Among 12 bismuth-doped crystals that contain carbon, we look for one with a substitution energy of 1.73 eV, to within 0.20 eV. Calculations use SevenNet-l3i5 in SevenNet 0.13.0, one candidate per run. The candidates and their change in volume per atom, as found in earlier calculations, are these:

| candidate | crystal structure | defect | change in volume (%) |
|---|---|---|---|
| Si3GePb3C5 | P3m1 | Bi-doped, cell of 36 atoms | 0.185 |
| TaW2C | R-3m | Bi-doped, cell of 28 atoms | 1.517 |
| TaNb2C3 | P2/m | Bi-doped, cell of 24 atoms | 3.596 |
| Nb2WCN2 | Amm2 | Bi-doped, cell of 30 atoms | 2.298 |
| Ta2NbWC4 | P3m1 | Bi-doped, cell of 32 atoms | 2.604 |
| SiC | zinc blende | Bi-doped, cell of 54 atoms | 2.648 |
| HfNbCN | R3m | Bi-doped, cell of 28 atoms | 3.640 |
| Si4SnC5 | P3m1 | Bi-doped, cell of 40 atoms | 1.208 |
| NbC | rock salt | Bi-doped, cell of 32 atoms | 2.139 |
| SiSnC2 | P3m1 | Bi-doped, cell of 36 atoms | 1.382 |
| TaMoCN | P3m1 | Bi-doped, cell of 32 atoms | 3.019 |
| Si5GeSnC5 | P3m1 | Bi-doped, cell of 48 atoms | 2.734 |

Among bismuth-doped crystals that contain carbon, a larger change in volume per atom has mostly gone with a higher substitution energy in earlier results, and this guides which candidate we try.

Candidate one: Bi-doped TaMoCN. Result: 5.58 eV. The value is above the target. A smaller change in volume per atom is therefore sought, and Bi-doped TaW2C (1.517 %) is calculated next, giving 1.71 eV. That matches the target within the tolerance. This crystal is the one we were looking for.